The search covers 10 crystals that contain aluminium, with the aim of finding an estimated Vickers hardness of 3.98 GPa (tolerance 0.10 GPa). Candidates were calculated one after another with PET-MAD-S 1.6+D3(BJ) in UPET 0.3.1. Values of the mean nearest-neighbour distance from earlier calculations are collected below for all candidates.

| candidate | mean nearest-neighbour distance (Å) |
|---|---|
| Al5Sb4As (I-4) | 2.567 |
| Al4GaAsP4 (R3m) | 2.364 |
| Al4GaSb5 (R3m) | 2.657 |
| AlGa4Sb5 (I-4) | 2.646 |
| Al10SbAsP8 (Pm) | 2.375 |
| AlGa2Sb2As (Imm2) | 2.559 |
| AlGa3In3As7 (R3m) | 2.480 |
| Al4BSb5 (Imm2) | 2.513 |
| Al3As2P (P3m1) | 2.403 |
| AlIn4Sb5 (R3m) | 2.764 |

The choice of candidates relied on earlier results for crystals that contain aluminium, in which the estimated Vickers hardness is mostly lower where the mean nearest-neighbour distance is larger.

The search starts with AlGa3In3As7, which gives 4.91 GPa.

The result is too high. The next candidate, Al5Sb4As, has a larger mean nearest-neighbour distance (2.567 Å) and gives 4.55 GPa.

To lower the result, a candidate with a larger mean nearest-neighbour distance was selected: AlGa4Sb5, with 2.646 Å. It gives 4.24 GPa.

Since the value exceeds the target, Al4GaSb5 was taken next because of its larger mean nearest-neighbour distance of 2.657 Å. The result is 4.03 GPa.

This crystal meets the criterion, and the search stops here.